**Searching crystals that contain silicon for a chosen density**

We search 10 crystals that contain silicon for one with a density of 4.72 g/cm³, within 0.20 g/cm³. One candidate at a time is calculated with r2SCAN in VASP 6.6.1.

For every candidate, the mean atomic mass is already known. It is listed in the table below.

```
candidate	structure	mean atomic mass (u)
MgCdSi4Sn2O12	C2	33.92
LaFe2Si2	I4/mmm	61.35
Si4PbC5	Cm	37.96
Hf2SiC	Pmmn	99.27
TiTaSi2	Pm	71.25
Si5PbC6	P3m1	34.97
TaW2Si6	C2/m	79.68
Hf2TaNbSi4	Pmmm	92.90
Si2GeSn2	R3m	73.24
Si3Ge2C5	R3m	28.96
```

The choice is guided by earlier results for crystals that contain silicon. In these, the crystals with a higher mean atomic mass mostly also have a higher density. Starting with TiTaSi2, we obtain 7.81 g/cm³. The result is above the target. The next choice is a crystal with a lower mean atomic mass: Si5PbC6, at 34.97 u. It gives 5.05 g/cm³. Linear estimate from the last two results: mean atomic mass about 30.63 u. The nearest remaining candidate, Si3Ge2C5 at 28.96 u, gives 4.19 g/cm³. Linear estimate: a mean atomic mass of about 32.66 u. Nearest candidate left: MgCdSi4Sn2O12, with 33.92 u. Result: 4.57 g/cm³. The result lies within the tolerance around the target, which makes this crystal the answer to the search.